I wanted to find the strain along [0001] under uniaxial stress at which TiSiC2 (P6_3mc) has a mean nearest-neighbour distance of 1.9280 Å (tolerance 0.0020 Å), so I ran VASP with LAK at several settings. The settings available to me are -3, -1.5, 0, +1.5 and +3 %, and nothing in between.

The first calculation was at 0 %. It came out at 1.9377 Å.

The last result was too high, and since stretching a crystal usually moves its atoms apart, -3 % was the sensible next setting. That run gave 1.9208 Å.

Following a straight line through the last two results, I expected the target near -1.7 %. So I tried -1.5 %, the nearest setting, and got 1.9288 Å.

That falls within the tolerance, so I did not need further runs. It took three runs in all.